### Which strain along [0001] under uniaxial stress brings Al5In3N8 (P3m1) to the set density

For Al5In3N8 (P3m1), the strain along [0001] under uniaxial stress is varied until the density is 4.88 g/cm³ within 0.01 g/cm³. Each run is a PET-OMAD-S calculation in UPET. We can run at 0, +1.5, +3 and +4.5 %, nothing in between.

Starting at 0 %: 5.00 g/cm³. Current result too high, and stretching a crystal usually lowers its density, so the search moves to +1.5 %. Result: 4.96 g/cm³. A linear estimate from the last two runs points to about +4.5 %. The closest available setting, +4.5 %, gives 4.88 g/cm³. This is within the tolerance, so the search ends.

Runs described so far, listed in the order made:

| strain (%) | density (g/cm³) |
|---|---|
| 0 | 5.00 |
| 1.5 | 4.96 |
| 4.5 | 4.88 |